Calculations with LDA in Quantum ESPRESSO 7.5 are used to find, among 13 crystals that contain scandium, one with a Debye temperature of 456 K within 30 K. Each calculation treats a single candidate. For each candidate, the table below gives the mean nearest-neighbour distance obtained in previous calculations.

<table>
<tr><th>candidate</th><th>mean nearest-neighbour distance (Å)</th></tr>
<tr><td>Sc4Cu3Ag (Im-3m)</td><td>2.785</td></tr>
<tr><td>ScAs (rock salt)</td><td>2.679</td></tr>
<tr><td>BaScO2F (P4/mmm)</td><td>2.217</td></tr>
<tr><td>YScGaInN4 (P2/m)</td><td>2.254</td></tr>
<tr><td>Sc3Au2Pt (P-3m1)</td><td>2.829</td></tr>
<tr><td>ScNiAs (half-Heusler)</td><td>2.469</td></tr>
<tr><td>ScN (rock salt)</td><td>2.214</td></tr>
<tr><td>ScPd3 (Cu3Au type)</td><td>2.761</td></tr>
<tr><td>YSc2InN4 (Pmm2)</td><td>2.238</td></tr>
<tr><td>Sc2ZrB6 (R-3m)</td><td>2.027</td></tr>
<tr><td>ScCuSn (half-Heusler)</td><td>2.628</td></tr>
<tr><td>ScAlIn2N4 (Cmmm)</td><td>2.165</td></tr>
<tr><td>Sc3AlPb (Pm-3m)</td><td>2.700</td></tr>
</table>

Within crystals that contain scandium, those with a larger mean nearest-neighbour distance have in earlier results mostly shown a lower Debye temperature. The next candidate is chosen with this in mind.

The search begins with ScN. Its Debye temperature is 928 K. This is too high, so a crystal with a larger mean nearest-neighbour distance is taken next: ScPd3, with a mean nearest-neighbour distance of 2.761 Å. It gives 375 K. By a linear estimate, the target corresponds to a mean nearest-neighbour distance of about 2.681 Å. The candidate nearest to this, ScAs at 2.679 Å, yields 423 K. A straight line through the last two results places the target at a mean nearest-neighbour distance of about 2.623 Å. Of the remaining candidates, ScCuSn comes nearest (2.628 Å), and it gives 384 K. Against the expected tendency, ScCuSn lies further from the target than the previous candidate. The mean nearest-neighbour distance is thus not the only factor, and the search goes on. Being below the target, the result points to a crystal with a smaller mean nearest-neighbour distance. For ScNiAs, with 2.469 Å, the calculation gives 470 K. With this result the search among the crystals is complete, after five runs.